We determine the biaxial strain in the (001) plane at which AlGa2B2N5 (Imm2) has a minimum direct gap of 3.52 eV. The tolerance is 0.01 eV. Calculations use r2SCAN as implemented in VASP 6.6.1. Structural relaxation preceded these calculations and used rVV10. Calculations are available only at -3.6, -2.4, -1.2 and 0 %.

Our first run uses 0 % and returns 3.37 eV. The opening run, at an extreme setting, returns too low a value. This leaves settings on one side only. With -2.4 %, the result is 3.52 eV. This is within the tolerance, so no further run is needed.